This brief searches 11 crystals that contain tantalum for one whose maximum zone-centre phonon frequency without LO shift is 173 cm⁻¹, to within 10 cm⁻¹. Each candidate is calculated in turn with PET-OMat-S, using UPET 0.3.1.

For every candidate, the mean atomic mass is known in advance and given below.

```
candidate           mean atomic mass (u)
HfTaCo4Si4 (Cmmm)                     71
TiTaC (R3m)                           80
Ta2WMoSi8 (Cmm2)                      72
TaFeSn2O6 (P4/mmm)                    57
TiTaPt2Si4 (P2/m)                     91
K2TaNbO6 (P4/mmm)                     45
Ta5NbN6 (Cm)                          90
Ta2MoC3 (P-3m1)                       82
Ta3Ag (Cu3Au type)                   163
TaIrO4 (Pmmm)                         73
ZrTiTaN3 (P3m1)                       60
```

Earlier results indicate that, for crystals that contain tantalum, the maximum zone-centre phonon frequency without LO shift is mostly lower where the mean atomic mass is higher. The choice of candidates follows this pattern.

We start with Ta2WMoSi8, which gives 392 cm⁻¹. This is too high, so a crystal with a higher mean atomic mass is tried next: Ta5NbN6, whose mean atomic mass is 90 u. It gives 669 cm⁻¹. Against expectation, Ta5NbN6 gives a value further from the target, so the mean atomic mass is only part of the picture. The search continues. To bring the value down, the search moves to a higher mean atomic mass. With 163 u, Ta3Ag is chosen, and it gives 177 cm⁻¹. With this result, the search has found its crystal after three runs.